## Selecting from crystals that contain silver by bulk modulus

Among 8 crystals that contain silver, one with a bulk modulus of 300 GPa, within 3 GPa, is sought. Candidates are calculated one at a time with PET-MAD-S 1.6 in UPET.

For each candidate the formation energy is known from earlier calculations and appears in the following table.

```json
[
  {"candidate": "AgRu2W (Heusler)", "formation energy (eV/atom)": 0.292},
  {"candidate": "SrAgSeBr (P4/nmm)", "formation energy (eV/atom)": -1.465},
  {"candidate": "SrCuAgSi (R3m)", "formation energy (eV/atom)": -0.227},
  {"candidate": "K2AgWI6 (Fm-3m)", "formation energy (eV/atom)": -0.677},
  {"candidate": "ZrAg (P4/mmm)", "formation energy (eV/atom)": -0.007},
  {"candidate": "MgAg2 (cubic Laves)", "formation energy (eV/atom)": -0.064},
  {"candidate": "Ag10P2S8ICl3 (Cm)", "formation energy (eV/atom)": -0.392},
  {"candidate": "Cu2AgSn (Pm)", "formation energy (eV/atom)": 0.085}
]
```

In crystals that contain silver, as earlier results show, the bulk modulus mostly rises with the formation energy, being higher where the formation energy is higher, and the choice follows this.

1. Starting with Cu2AgSn, the result is 100 GPa.
2. This result is too low, so a crystal with a higher formation energy is taken next: AgRu2W, with a formation energy of 0.292 eV/atom. It gives 299 GPa.

This crystal matches the target, and the search ends here.